The goal is a volume per atom of 10.803 Å³ for SiGeSn2O8 (Cmmm), within 0.030 Å³. We vary the biaxial strain in the (001) plane and calculate with rigid-ion Morse in LAMMPS. Calculations are available only at 0, +1.5, +3 and +4.5 %.

Run one uses 0 % and gives 10.356 Å³.
The value so far is too low. Since stretching a crystal usually gives it more volume, the next run uses +1.5 %. It gives 10.564 Å³.
A straight line through the last two points meets the target near +3.2 %. We take +3 %, the nearest setting, which gives 10.783 Å³.
It matches the target of 10.803 Å³ within the tolerance. No further runs are needed.